## Locating a desired mean nearest-neighbour distance among crystals that contain lead

We sought, among 13 crystals that contain lead, one with a mean nearest-neighbour distance of 3.2613 Å, within 0.0200 Å. The mean nearest-neighbour distance was calculated for one candidate at a time, using MS-B86bl in VASP.

Known values of the mean atomic mass for all candidates are given in the following table.

```
candidate,mean atomic mass (u)
SiPb6O8 (F-43m),93
SnPbSe2 (R3m),121
PbSe (CsCl type),143
SnPbTeSe (Pm),133
SiPbAs2 (I-42d),96
PbS (zinc blende),120
HgPb3S4 (P-43m),119
SnPbTeSe (Pc),133
HgPbS2 (P-4m2),118
MnCo2Pb (Heusler),95
BaPbO3 (cubic perovskite),79
GePbP2 (I-42d),85
Hg3PbS4 (P-43m),117
```

Guided by earlier results for crystals that contain lead, candidates were chosen on the basis that a higher mean atomic mass mostly goes with a larger mean nearest-neighbour distance among them.

With SnPbTeSe (Pc) as the first candidate, the mean nearest-neighbour distance is 2.9354 Å. Next, PbSe was chosen for its higher mean atomic mass of 143 u, since the previous value was too low. It yields 3.2571 Å. Since its value matches the target of 3.2613 Å within the tolerance, this crystal is the one that was looked for.